## GaAs (zinc blende): finding the share of Ga replaced by B that gives a chosen volume per atom

For GaAs (zinc blende), the volume per atom depends on the share of Ga replaced by B. Runs with PBE+D4 in VASP 6.6.1 are used to find where it equals 19.83 Å³, within 0.50 Å³. The settings open to calculation are 0, 25, 50, 75 and 100 %.

Starting at 75 %, we obtain 15.67 Å³.

The result lies below the target. A single run cannot reveal the trend, so the next run is at 25 %. The value there is 20.17 Å³. At 25 %, the value of 20.17 Å³ lies within the tolerance. The search ends after two runs.